**Choosing the share of Pt replaced by Ni that gives PtAs2 (Pa-3) a target mean nearest-neighbour distance**

Using VASP and PBEsol, we search for the share of Pt replaced by Ni at which PtAs2 (Pa-3) reaches a mean nearest-neighbour distance of 2.4505 Å within 0.0040 Å. Calculations are available only at the following settings: 0, 25, 50, 75 and 100 %.

We begin at 25 % and obtain 2.4169 Å. So far the value is below the target. A second point at 75 % gives 2.3788 Å. That step went the wrong way, so the next run is at 0 %, on the other side. It gives 2.4503 Å. With this result inside the tolerance, the search ends after three runs.